This section describes a search: at which pressure does the change in volume per atom of Hf3TiO8 (I-42m) come to -3.5 %, within 0.2 %? The calculations were done with PBEsol, using Quantum ESPRESSO. The choice is limited to 4, 8, 12 and 16 GPa. Runs at other settings are not possible.

We start at 12 GPa and obtain -5.1 %.

This is too low, and one run does not tell us which way to go, so a second run is made at 4 GPa. It gives -1.8 %.

A linear estimate from the last two runs puts the target near 8.1 GPa. We run at 8 GPa, the closest setting available, and get -3.5 %.

This is within the tolerance, so the search ends here.